Search among films that contain zinc for a specified ionisation energy

Among 9 films that contain zinc, the one with an ionisation energy of 4.967 eV, within 0.050 eV, was sought. The ionisation energy was calculated for one candidate at a time at the PBE level with CP2K. The structures used here were obtained from a preceding relaxation with PBEsol.

Earlier calculations provide the band gap for every candidate. These values are given below.

| candidate | crystal structure | film | band gap (eV) |
|---|---|---|---|
| MgZnCdO3(010) | Cm | 6.6 Å | 1.454 |
| ZnCdNF(11-20) | P3m1 | 6.8 Å | 0.171 |
| Zn2SeS(11-20) | R3m | 5.8 Å | 2.196 |
| Mg3Zn5Ge2O10(11-20) | – | 8 Å, Ge at the surface | 2.240 |
| ZnCdHgS3(11-20) | P3m1 | 4.0 Å | 1.989 |
| Zn2SO(010) | Cm | 15.6 Å | 1.809 |
| Mg3ZnO4(11-20) | R-3m | 6.0 Å | 1.454 |
| ZnWO4(001) | P2/c | 7.4 Å | 2.135 |
| ZnP2(001) | P4_32_12 | 4.6 Å | 1.543 |

Candidates were selected with the help of earlier results for films that contain zinc, which show that a larger band gap mostly coincides with a higher ionisation energy. The first candidate was Mg3Zn5Ge2O10(11-20), for which an ionisation energy of 5.734 eV was obtained. The value being above the target, the next candidate was ZnP2(001), which has a smaller band gap (1.543 eV). It gave 4.990 eV. With this value, the crystal sought was found, and no further candidates were examined.